This section describes how I searched for the biaxial strain in the (10-10) plane at which the density of NbP (WC type) equals 6.673 g/cm³ within 0.007 g/cm³, with calculations at the PET-OMAD-S level in UPET. Only -2.25, -1.5, -0.75 and 0 % can be used as settings.

Starting at 0 %, I obtain 6.621 g/cm³. I found the value to be too low. As stretching a crystal usually lowers its density, the next setting to try was -1.5 %, and it gave 6.715 g/cm³.

Drawing a straight line through the two most recent results puts the target at roughly -0.83 %. The nearest setting I can use is -0.75 %. It gives 6.670 g/cm³. The value is within the tolerance, so the search was complete after three runs.